**Searching crystals of four elements for a given formation energy**

This page records a search among 13 crystals of four elements for a formation energy of −1.8302 eV/atom (tolerance 0.0800 eV/atom). Each candidate was calculated individually with PBE as implemented in VASP. Each candidate is listed below together with its known mean atomic mass.

| candidate | structure | mean atomic mass (u) |
|---|---|---|
| SiSnPbC | Pmm2 | 92 |
| Li4Co3RuO8 | R-3m | 27 |
| YSc3Al3N7 | I4mm | 29 |
| Ba2SrNb3O9 | P-3m1 | 52 |
| Sc4AlIn2N7 | Imm2 | 38 |
| Mn4Co9Ru2Si5 | R-3m | 55 |
| ZrHfAsC | P4/mmm | 89 |
| Mg2ZnTe2S | P3m1 | 67 |
| SiGeSn2O8 | P-1 | 39 |
| Mg6TeSe2S3 | P4/mmm | 44 |
| Ti2W2C3N | Fmm2 | 64 |
| K2WBr5Cl | I4mm | 77 |
| BaAl2SnO6 | R32 | 41 |

The selection is guided by earlier results for crystals of four elements: in these, a higher mean atomic mass mostly goes with a higher formation energy.

The first candidate is SiSnPbC, whose formation energy comes out as 0.3881 eV/atom.

As the result exceeds the target, the search moves to a lower mean atomic mass. The next candidate, SiGeSn2O8 (39 u), yields −1.8115 eV/atom.

The result falls within the tolerance, so this crystal is the one that was looked for, and the search ends after two runs.